To find the biaxial strain in the (0001) plane at which Si11GeC2 (R3m) has a mean nearest-neighbour distance of 2.146 Å (within 0.002 Å), I ran PBEsol calculations in VASP. Runs are restricted to the following settings: -2.4, -1.2, 0, +1.2 and +2.4 %.

Starting at 0 %, the result is 2.162 Å.

So far the value is too high. The next setting follows from the fact that stretching a crystal usually moves its atoms apart, which points to -2.4 %. Its result is 2.145 Å.

The value is acceptably close to 2.146 Å, so no further runs are needed.